Runs with PBEsol in VASP were made to find the pressure at which MnPtSn (half-Heusler) had a net spin moment per atom of 1.124 μB, within 0.004 μB. The set of settings at which runs could be made was restricted to 0, 3, 6 and 12 GPa.

The first run, at 3 GPa, gave 1.144 μB. Being too high, the first result alone did not indicate which way to move. A second run at 6 GPa gave 1.122 μB. This met the tolerance, and no further runs were needed. In total, two runs were made.